## Strain along [0001] under uniaxial stress as a handle on the minimum direct gap of Al4InAs3P2 (R3m)

I looked for the strain along [0001] under uniaxial stress that brings the minimum direct gap of Al4InAs3P2 (R3m) to 1.120 eV, within 0.010 eV, using PBE+D3(BJ) in CP2K 2026.2. For the geometries, I used structures that had already been relaxed with PBEsol, a different method. Keep in mind that runs are only possible at -1, 0, +1 and +2 %, so the answer has to be one of those settings.

Starting at +1 %, the result is 1.089 eV. That's too low, and from one run there's no telling which way to go, so the second run is at +2 %. It gives 0.989 eV. Since the step went the wrong way, I tried 0 % on the other side instead, which gives 1.164 eV. That's where the search stops, with no setting inside the tolerance. The target, 1.120 eV, lies between what 0 % and +1 % give, and those two are neighbours. +1 % is the closer of the pair at 1.089 eV, and linear interpolation puts the crossing near +0.6 %.